Which biaxial strain in the (100) plane gives AlIn3As2P2 (Cm) the wanted mean nearest-neighbour distance

Problem: at which biaxial strain in the (100) plane does the mean nearest-neighbour distance of AlIn3As2P2 (Cm) reach 2.515 Å, within 0.002 Å? I answer this with CHGNet 0.3.0 calculations in the chgnet package. For the calculations, I am limited to 0, +1.5, +3 and +4.5 %.

At +3 % I obtain 2.526 Å. +1.5 % is the next setting I try, because the value is too high and stretching a crystal usually moves its atoms apart. It yields 2.515 Å. That is close enough to the target of 2.515 Å, and I stop.